For ZrSiS (P4/nmm), the biaxial strain in the (110) plane is varied until the volume per atom comes to 16.034 Å³ within 0.040 Å³. Method: PBEsol, program: VASP. Only the settings -3, -2, -1 and 0 % are available for calculation.

A first run at 0 % gives 16.585 Å³.

Result so far: too high. It is known that stretching a crystal usually gives it more volume. Accordingly, −1 % was run next and gave 16.321 Å³.

By a straight line through the two latest results, the target lies at about −2.1 %. The run at −2 %, nearest to it, gives 16.060 Å³.

The result lies within the tolerance of the target, so the search was ended after three runs.